**Crystals that contain tin with a given effective electron mass**

Which of 12 crystals that contain tin has an effective electron mass of 0.214 mₑ, within 0.020 mₑ? The effective electron mass is calculated for one candidate at a time with PBE in Quantum ESPRESSO. Earlier calculations give the following band gaps for the candidates.

| candidate | band gap (eV) |
|---|---|
| CdSnO3 (Cm) | 0.360 |
| ZnCdSn2O6 (Cm) | 0.887 |
| AlGaCd3SnO8 (Cm) | 0.634 |
| Ge6SnTe6Se (Cm) | 0.427 |
| HfSn2Pb3O9 (P4/mmm) | 1.679 |
| TiSnO4 (P2_1/c) | 1.840 |
| Cs4ZrSnI12 (R-3m) | 0.603 |
| Si3SnC4 (P-43m) | 1.760 |
| ZrHf2SnO8 (Pm) | 2.614 |
| Mg4SiSnO8 (F-43m) | 3.007 |
| SnCO4 (C2) | 2.211 |
| BaSr2TiSn2O9 (P-3m1) | 2.519 |

For crystals that contain tin, earlier results indicate that the effective electron mass mostly rises with the band gap: a larger band gap usually means a larger effective electron mass. This informs the selection. The first calculation, of SnCO4, yields 0.625 mₑ. To lower the result, ZnCdSn2O6, with a smaller band gap of 0.887 eV, is calculated next: 0.180 mₑ. To raise the result, Si3SnC4, with a larger band gap of 1.760 eV, is calculated next: 0.565 mₑ. Too high, so the search turns to a smaller band gap, choosing HfSn2Pb3O9 (1.679 eV), which gives 0.322 mₑ. The results so far and the search rule place the sought crystal at a band gap between 0.887 eV and 1.679 eV, but none of the remaining candidates falls in this range. The closest result, 0.180 mₑ, was obtained for ZnCdSn2O6.